Here, LDA calculations in VASP locate the pressure that gives SrPd2As2 (I4/mmm) a lattice parameter a of 4.32 Å to within 0.01 Å. Runs are possible at 0, 2, 4 and 8 GPa only.

At 2 GPa, the first calculation gives 4.29 Å. The current value is too low. It is known that pressure usually shortens the lattice parameters. This points the search to 0 GPa, and the run there gives 4.32 Å. This lies within the tolerance, so the search stops here.